Searching crystals of four elements for a wanted effective hole mass

To find an effective hole mass of 2.475 mₑ within 0.090 mₑ among 12 crystals of four elements, we calculated the candidates one at a time with PBEsol in SIESTA. The band gap of every candidate is already known from earlier calculations:

| candidate | band gap (eV) |
|---|---|
| ZnSnAsP (I2_12_12_1) | 0.36 |
| ScIn3Cd2O8 (R-3m) | 1.41 |
| HfSiSn2O8 (P-1) | 2.14 |
| Sr2CdSi2O7 (P-42_1m) | 3.50 |
| Li4Mg4BiAs3 (P-43m) | 0.73 |
| Cs4GePb3Br12 (Im-3m) | 1.18 |
| BaNbSbO6 (P312) | 2.22 |
| LuTa2AlO8 (Immm) | 2.47 |
| ZrHfTi2O8 (Imm2) | 2.30 |
| SrLaInO4 (I4mm) | 2.95 |
| Mg2ZnCd2Te5 (R3m) | 1.22 |
| Zn2Ga3InTe8 (C2) | 1.01 |

In earlier results for crystals of four elements, the ones with a larger band gap have mostly had a larger effective hole mass too. We use this to pick the next candidate.

A first calculation for Li4Mg4BiAs3 gives an effective hole mass of 0.216 mₑ. Too low. We move to a larger band gap and try SrLaInO4 (2.95 eV), which gives 0.744 mₑ. That is too low, so next comes a crystal with a larger band gap: Sr2CdSi2O7, at 3.50 eV. It gives 2.485 mₑ. This is the crystal the search was after, found after three runs.